## Finding the share of Ga replaced by Al that gives Ga4In2As3P3 (Cm) a chosen lattice parameter c

For Ga4In2As3P3 (Cm), we search for the share of Ga replaced by Al that brings the lattice parameter c to 10.6594 Å, accepting any result within 0.0010 Å. All runs use PBEsol in VASP. Runs are available at 0, 12.5, 62.5, 75 and 100 % and at no other settings.

At 0 %, the starting point, the calculation yields 10.6464 Å. With the starting setting at the edge of what is available and its result below the target, the search can only proceed in one direction. It moves to 12.5 %, where the calculation returns 10.6537 Å. The last step did not go far enough, although its direction was right. A run further along, at 62.5 %, yields 10.6538 Å. Since the last step helped but did not go far enough, we move on in the same direction to 100 %. The result is 10.6656 Å. The linear estimate from the last two runs is about 80 %. The nearest setting we can use is 75 %, and it gives 10.6595 Å. With this result inside the tolerance, we stop after five runs.